Search over isotropic strain for a target volume per atom in SiC (wurtzite)

The aim is to find the isotropic strain that brings the volume per atom of SiC (wurtzite) to 10.89 Å³, within 0.05 Å³. We answer this with LDA in the unnamed code. The available settings are limited to 0, +0.6, +1.2, +1.8, +2.4 and +3 %.

A first run at 0 % gives a value of 10.14 Å³. So far the result is too low. From physics, a stretched lattice has more volume per atom. This points to +1.8 %, and the run gives 10.70 Å³.

A straight line through the last two runs reaches the target at about +2.41 %. The nearest available setting is +2.4 %, which gives 10.89 Å³. This value is within the tolerance, which ends the search.

All runs from the procedure above appear in the following table in the order we carried them out.

```
strain (%)	volume per atom (Å³)
0	10.14
1.8	10.70
2.4	10.89
```